## Steering the lattice parameter a of SrTi2SnO6 (P4/mmm) with the pressure

At what pressure does the lattice parameter a of SrTi2SnO6 (P4/mmm) reach 3.9121 Å, within 0.0030 Å? Calculations with CHGNet 0.3.0 in the chgnet package answer the question. The calculations could be run only at 0, 2, 4 and 8 GPa.

We start at 0 GPa. The result is 3.9430 Å. A known effect guides the next step: pressure usually shortens the lattice parameters. The value so far is too high. So the search moves to 2 GPa. That run gives 3.9278 Å. By a linear estimate, the target lies near 4.1 GPa. The next run uses the closest setting, 4 GPa. It returns 3.9124 Å. That is within the tolerance, so the search ends here.